Here's the question. We have 10 crystals that contain silicon. Which one has a minimum direct gap of 3.94 eV, within 0.20 eV? We calculate the minimum direct gap with AM05 in VASP 6.6.1, one candidate at a time. One thing to know: the crystal structures came from an earlier relaxation with PBE.

The table lists the mean atomic mass for each candidate. We have those numbers already.

```
candidate  structure  mean atomic mass (u)
HfSi2O6         C222                  36.7
SiGeN2O           Cc                  28.9
TiSiO4          Cmmm                  23.3
ZrSiC2          P3m1                  35.8
SiGeO4        P2_1/c                  27.5
SiGe2SnO8       Immm                  35.0
ZrSi2O6         C222                  27.0
Si2CO6          C222                  18.2
Si5GeN8           Pm                  23.2
Si2Ge           C2/m                  42.9
```

For crystals that contain silicon, a higher mean atomic mass mostly goes with a smaller minimum direct gap. That is what earlier results show. So it guides our choice.

We start with Si2Ge. Its minimum direct gap comes out at 0.52 eV. The value is too low, so we move to a lower mean atomic mass. We take SiGeN2O (28.9 u) and get 3.60 eV. From the last two points, a straight line gives a mean atomic mass of roughly 27.4 u. SiGeO4 is closest among the rest, at 27.5 u. We get 2.68 eV. The rule of thumb didn't hold for SiGeO4. Its result is further from the target. The mean atomic mass alone doesn't decide it. We carry on. Since the result is too low, Si5GeN8 comes next. Its mean atomic mass of 23.2 u is lower. The calculation gives 4.06 eV. That is within the tolerance of the target. So we have found it, after four runs.